# Selection of a crystal by shear modulus from crystals that contain gallium

To find which of 14 crystals that contain gallium reaches a shear modulus of 21.12 GPa to within 0.70 GPa, candidates were calculated in turn using PBE+D3(BJ) as implemented in VASP 6.6.1.

The table below lists the candidates together with their volume per atom, taken from earlier calculations.

```
candidate    structure  volume per atom (Å³)
Ga3P3H2            R3m                 17.24
GaInSe3            R3m                 25.43
GaIn3Te4          P3m1                 33.98
GaSe          P6_3/mmc                 24.53
Ga2SeS             R3m                 22.92
Ga2SeS          P6_3mc                 22.99
Cs2NaGaF6        Fm-3m                 16.75
ScGaO3            P3m1                 11.86
GaSb       zinc blende                 28.83
Ga4Te2SeS         P3m1                 26.43
Ga2TeSe         P6_3mc                 27.25
GaInSe2          P-3m1                 26.93
Ga4Te3S           P3m1                 27.78
GaSbI3Cl3           P3                 32.99
```

For crystals that contain gallium, earlier calculations indicate that the shear modulus is mostly lower where the volume per atom is larger. The search made use of this.

For Ga4Te2SeS, the first crystal calculated, the shear modulus is 17.79 GPa. The value being too low, the search turns to GaInSe3, which has a smaller volume per atom (25.43 Å³). Its calculated value is 17.68 GPa. With GaInSe3, the result moved away from the target despite the rule of thumb, a sign that the volume per atom does not account for everything. Since the value falls short of the target, the next candidate is Ga2SeS (P6_3mc), whose volume per atom is smaller at 22.99 Å³. Its result is 20.23 GPa. A straight line through the last two results puts the target at a volume per atom of about 22.14 Å³. Of the remaining candidates, Ga2SeS (R3m) comes closest with 22.92 Å³, and it gives 21.50 GPa. Its result meets the target of 21.12 GPa within the tolerance, which identifies it as the crystal sought.